The question was at which biaxial strain in the (001) plane the mean nearest-neighbour distance of Sr3Ca3Au2Hg2 (Amm2) would reach 3.1862 Å, within 0.0020 Å, and we answered it with PBEsol calculations in VASP. Only the settings -1, 0, +1 and +2 % are admissible for the calculations.

The first run, at 0 %, gave 3.1668 Å. At this point the value was too low. We knew that stretching a crystal usually moves its atoms apart, so we moved to +2 %, which gave 3.1961 Å. The linear estimate from the last two runs put the target at about +1.3 %, so we went to +1 %, the nearest available setting. That gave 3.1856 Å. That was within the tolerance, so we stopped there.